Pb2TeSe (R-3m): steering its density with the biaxial strain in the (0001) plane

We look for the biaxial strain in the (0001) plane that gives Pb2TeSe (R-3m) a density of 7.84 g/cm³, within 0.01 g/cm³, using PET-MAD-S 1.6 calculations in UPET 0.3.1. The available runs cover -1, 0, +1 and +2 % and nothing in between.

A first run at 0 % returns 7.96 g/cm³. The value so far is too high. Since stretching a crystal usually lowers its density, the next setting to try is +1 %, which gives 7.90 g/cm³. A straight line through the last two runs reaches the target at about +2.0 %. The nearest available setting is +2 %, which gives 7.84 g/cm³. With the target reached within the tolerance, no further runs are needed. In total the search took three runs.

Listed below, in order of execution, are the runs that the text has just walked through.

| strain (%) | density (g/cm³) |
|---|---|
| 0 | 7.96 |
| 1 | 7.90 |
| 2 | 7.84 |